### Finding the share of Cl replaced by Br that gives MgCl2 (single layer) the wanted lattice parameter a

The goal is a lattice parameter a of 3.7172 Å for MgCl2 (single layer), with a tolerance of 0.0100 Å, and the setting we vary is the share of Cl replaced by Br. Each run is a PBEsol calculation in VASP. Runs exist for 0, 25, 75 and 100 %. Those are the only settings we can pick from.

So first we try 100 %. That gives 3.7909 Å.

So the opening run was at the edge of the range, and it gave too high a value. There is no room to go further out, which means every remaining candidate is on one side. We take 75 % next and get 3.7199 Å. This result is within the tolerance, which ends the search.